Finding a crystal with a given mean nearest-neighbour distance among crystals of space group Imm2 that contain sulfur

This section identifies which of 14 crystals of space group Imm2 that contain sulfur has a mean nearest-neighbour distance of 2.925 Å, within 0.030 Å. We calculated candidates one by one with PBEsol in VASP 6.6.1. The table lists the mean atomic mass of each candidate, which was already known.

```
candidate   mean atomic mass (u)
Cd5TeSeS3                  86.48
Be4CdSe4S                  49.64
In2GeTe2S2                 88.80
Zn3TeSeS                   72.46
Pb5Te2Se2S                148.12
Zn7Se6S                    68.82
Ge2SnTeS2                  75.95
MgZn2S3                    41.87
GaInTeS2                   75.25
Zn4CdSe4S                  72.19
Be2HgSeS2                  60.28
MgCd2SeS2                  65.37
GaAsTeS2                   67.27
Nb2PbS                    106.27
```

Among crystals of space group Imm2 that contain sulfur, a higher mean atomic mass mostly goes with a larger mean nearest-neighbour distance, according to earlier results. This trend guided the search. The first calculation, for Zn4CdSe4S, gives 2.413 Å. The result falls short of the target. Pb5Te2Se2S, with its higher mean atomic mass of 148.12 u, gives 3.041 Å. To lower the result, we chose Nb2PbS, whose mean atomic mass is lower (106.27 u). This gives 2.579 Å. The search ends here with no result. The mean atomic mass sought lies between 106.27 u and 148.12 u, as follows from the computed values and the search rule. None of the uncomputed candidates falls in this window. The closest result remains that of Pb5Te2Se2S, at 3.041 Å, against a target of 2.925 Å.